Calculations with r2SCAN in the unnamed code are made one candidate at a time to find which of 11 crystals that contain oxygen has a density of 4.86 g/cm³, within 0.10 g/cm³. Known values of mean atomic mass for all candidates are given below.

| candidate | structure | mean atomic mass (u) |
|---|---|---|
| IrO | zinc blende | 104.11 |
| TiSi3O8 | Pmm2 | 21.68 |
| NiO2 | P6_3/mmc | 30.23 |
| SiO2 | Pn-3m | 20.03 |
| KNbO3 | P4mm | 36.00 |
| SrTiO3 | cubic perovskite | 36.70 |
| NiO2 | P-3m1 | 30.23 |
| Li2PdO3 | C2/m | 28.05 |
| K3OF | Pm-3m | 30.46 |
| Ga2O3 | C2/m | 37.49 |
| ZnO | rock salt | 40.69 |

Earlier results for crystals that contain oxygen show that a higher mean atomic mass mostly comes with a higher density. This trend guides the choice of candidates. The calculation for SiO2, chosen first, gives a density of 3.71 g/cm³. Since the value falls short of the target, a crystal with a higher mean atomic mass is chosen next. This is NiO2 (P6_3/mmc), at 30.23 u, which gives 4.40 g/cm³. A linear estimate based on the last two results points to a mean atomic mass of about 37.03 u, and SrTiO3, the nearest remaining candidate at 36.70 u, yields 5.11 g/cm³. Drawing a straight line through the two latest results gives a mean atomic mass of roughly 34.42 u. Among the candidates left, KNbO3 (36.00 u) is closest and gives 4.60 g/cm³. Outcome of the screening: no match. Expected range of mean atomic mass, from the results and the search rule: 36.00 u to 36.70 u. Untried candidates in that range: none. Closest computed value: 5.11 g/cm³, for SrTiO3.